Which of 10 crystals of space group I4/mmm has a Sommerfeld coefficient of 2.752 mJ/(K²·mol of atoms), within 0.500 mJ/(K²·mol of atoms)? The Sommerfeld coefficient is calculated for one candidate at a time with PBEsol+DMFT in w2dynamics 1.1.5 on the bands of Quantum ESPRESSO 7.5. The structures used here had first been relaxed with PBEsol. The calculations assume a paramagnet at 600 K. The candidates and their maximum instantaneous d-shell moments, as found in earlier calculations, are these:

| candidate | max. instantaneous moment of a d shell (μB) |
|---|---|
| CoPt2 | 1.797 |
| Al3Ni4 | 0.962 |
| FeCo8 | 2.348 |
| Mn4Al3 | 2.074 |
| CoPtMo2 | 1.756 |
| Ti8Cr | 1.993 |
| LaRh2Ge2 | 1.202 |
| InNi4Sn2Sb | 0.944 |
| Co4Pt5 | 1.781 |
| Nd2CuO4 | 0.764 |

Among crystals of space group I4/mmm, a larger maximum instantaneous d-shell moment has mostly gone with a larger Sommerfeld coefficient in earlier results, and the search uses this.

The first candidate is FeCo8, with a Sommerfeld coefficient of 11.794 mJ/(K²·mol of atoms). This is too high, so a crystal with a smaller maximum instantaneous d-shell moment is next: CoPtMo2, with 1.756 μB. It gives 2.647 mJ/(K²·mol of atoms). That settles the search: this crystal is the one wanted.